Selecting from crystals that contain vanadium by volume per atom

Target: a volume per atom of 10.3 Å³ ± 0.2 Å³, sought among 15 crystals that contain vanadium. Each candidate is a separate LDA calculation in VASP. The table below gives the known mean atomic mass for every candidate.

```
candidate    structure  mean atomic mass (u)
Li2TaVN4          C2/m                 37.73
NbVO4            I-4m2                 34.64
Ta5VN6             P-6                 86.64
VO2             rutile                 27.65
V6PN2             P312                 40.52
Nb2VMoSi8       P4/mmm                 46.45
NbV8MoSi6        I-42m                 47.81
V3W              Fm-3m                 84.17
VIrRu2O8          Cmm2                 47.77
MgV2CdO7            C2                 31.87
VReTe2S2         P-6m2                 92.75
TiVCN              R3m                 31.21
V2W3C2N3            Pm                 71.94
VN         zinc blende                 32.47
TiVGe2           P-6m2                 61.02
```

Among crystals that contain vanadium, a higher mean atomic mass has mostly gone with a larger volume per atom in earlier results. The search used this as a guide.

The first candidate is NbV8MoSi6, with a volume per atom of 13.0 Å³.

To bring the value down, a candidate with a lower mean atomic mass is needed. VO2, whose mean atomic mass is 27.65 u, gives 9.3 Å³.

Draw a straight line through the last two results. It reaches the target near a mean atomic mass of 33.10 u. The closest remaining candidate is VN (32.47 u), and it gives 10.3 Å³.

This crystal meets the target within the tolerance, and the search finished after three runs.